### Target mean nearest-neighbour distance of CuSnO2 (P4mm): search over strain along [100] under uniaxial stress

For CuSnO2 (P4mm), the strain along [100] under uniaxial stress is varied until the mean nearest-neighbour distance is 2.030 Å within 0.001 Å. All runs use PBE+D3(BJ) in CP2K. Runs are possible only at the following settings: -3, -2, -1 and 0 %.

The first run, at 0 %, gives 2.051 Å. The value so far is too high. Since stretching a crystal usually moves its atoms apart, the next run uses -2 %, which gives 2.036 Å. Taking the last two runs as a straight line, the target falls at about -2.8 %. The closest setting available, -3 %, yields 2.030 Å. The result is within the tolerance, and the search stops.